The question is which of 15 films with (11-20) faces has an ionisation energy of 4.086 eV, within 0.100 eV. The ionisation energy is calculated for one candidate at a time with vdW-DF in SIESTA. Before these calculations, all structures were relaxed with PBEsol.

For each candidate, the band gap is already known from earlier calculations:

```
candidate,crystal structure,film,band gap (eV)
GaAlP2(11-20),–,"8 Å, P at the surface",1.45
MgAlGaO4(11-20),R3m,7.9 Å,2.58
AlGaO3(11-20),R3c,4.9 Å,2.07
NaInSe2(11-20),R-3m,6.0 Å,0.93
B2PN(11-20),R3m,5.8 Å,1.29
AlInO3(11-20),R3c,5.2 Å,1.71
K4PdPt(11-20),R-3m,8.0 Å,0.69
MgZn3O4(11-20),P3m1,8.1 Å,2.05
Na3LiS4(11-20),P-6m2,8.6 Å,1.43
ZnGeO3(11-20),R-3,7.5 Å,2.14
AlGaSbP(11-20),–,"8 Å, Sb at the surface",0.26
AlGaAsP(11-20),–,"8 Å, As at the surface",1.22
GaAlN2(11-20),P3m1,4.7 Å,1.70
InGaZnO4(11-20),R3m,8.3 Å,1.58
AlGaPN(11-20),–,"8 Å, N at the surface",0.22
```

The choice draws on earlier results for films with (11-20) faces: those with a larger band gap mostly show a higher ionisation energy.

1. First in line is AlInO3(11-20), whose ionisation energy is 6.510 eV.
2. This is too high, so a crystal with a smaller band gap is next: AlGaSbP(11-20), with 0.26 eV. It gives 4.135 eV.

Here the search stops, since this crystal meets the target within the tolerance.